**Which strain along [111] under uniaxial stress brings HfNF (half-Heusler) to the wanted mean nearest-neighbour distance?**

At which strain along [111] under uniaxial stress does the mean nearest-neighbour distance of HfNF (half-Heusler) come to 2.2102 Å, within 0.0030 Å? We run PBEsol calculations in VASP 6.6.1 to find out. At present the workflow accepts just the settings -3.6, -2.4, -1.2 and 0 %.

The first run, at -3.6 %, gives 2.1488 Å. The last run leaves the value too low. It is known that stretching a crystal usually moves its atoms apart. Accordingly, the next run takes -2.4 %, giving 2.1672 Å. A linear estimate from the last two runs puts the target near +0.4 %. We run the nearest available setting, 0 %, and get 2.2092 Å. That meets the tolerance, and the search for 2.2102 Å ends here.